At which pressure does Mg3Ag2P2S (P4/mmm) have a change in volume per atom of -13.38 %, within 0.40 %? To find out, we run r2SCAN calculations in VASP at several settings. Calculations are available only at 4, 8, 12 and 16 GPa, so the answer has to be chosen from among these settings.

The first run, at 12 GPa, gives -10.85 %. That lies above the target. To learn which way to move, we add a run at 16 GPa, which gives -13.38 %. This meets the target of -13.38 % within the tolerance, which ends the search.